For GeO2 (P3_221), the share of Ge replaced by Ti is varied until the maximum zone-centre vibration frequency comes to 880.42 cm⁻¹ within 4.00 cm⁻¹. Runs use VASP 6.6.1 with PBE. Each run must use one of the following settings: 0, 33.3, 66.7 and 100 %.

At 66.7 %, the first calculation gives 939.82 cm⁻¹.

The result lies above the target, and a single run gives no direction. The run at 0 % gives 882.46 cm⁻¹. This is within the tolerance, so the search ends.